# Search over biaxial strain in the (001) plane for a chosen strain normal to the plane in ZrTiPb2O6 (I4/m)

The aim is to find the biaxial strain in the (001) plane at which the strain normal to the plane of ZrTiPb2O6 (I4/m) reaches -0.63 %, to within 0.10 %. The strain normal to the plane is calculated with PET-OMat-S in UPET. Calculations are available only at the following settings: -1.6, -0.8, +0.8 and +1.6 %.

The first setting tried is -0.8 %, and the value there is 0.66 %. As the result to date is too high, and because a crystal that is stretched in a plane usually gets thinner across it, the search moves to +0.8 %. This gives -0.62 %. The run at +0.8 % gives -0.62 %, which lies within the tolerance. The search ends here, after two runs.